Adjusting pressure to set the minimum direct gap of RuC3Br2O3 (C2/m)

Objective: find the pressure at which the minimum direct gap of RuC3Br2O3 (C2/m) reaches 2.569 eV within 0.005 eV. Each run is an r2SCAN+D3(BJ) calculation in the unnamed plane-wave code. Runs are available only at the following settings: 0, 2, 4 and 8 GPa.

Run 1, at 0 GPa: 2.622 eV. First run: boundary setting, value too high. Consequently only one direction is open. The next run, with 4 GPa, returns 2.549 eV. A straight line through the last two runs reaches the target at about 2.9 GPa. The nearest available setting is 2 GPa, which gives 2.569 eV. The result agrees with the target of 2.569 eV within the tolerance. The search is complete after three runs.